Problem: at which biaxial strain in the (0001) plane does the density of CrNi3 (R-3m) reach 9.053 g/cm³, to within 0.020 g/cm³? This is answered by calculations with PBE in Quantum ESPRESSO. We may carry out runs at -3.6, -2.4, -1.2 and 0 % and at no intermediate or additional settings.

A first calculation at 0 % yields 8.601 g/cm³. At present the value is too low. It is known that stretching a crystal usually lowers its density, so the search moves to -2.4 %. This gives 8.898 g/cm³. A linear estimate from the last two runs puts the target near -3.7 %. We take the closest setting, -3.6 %, and obtain 9.056 g/cm³. This is within the tolerance of the target, so the search ends here.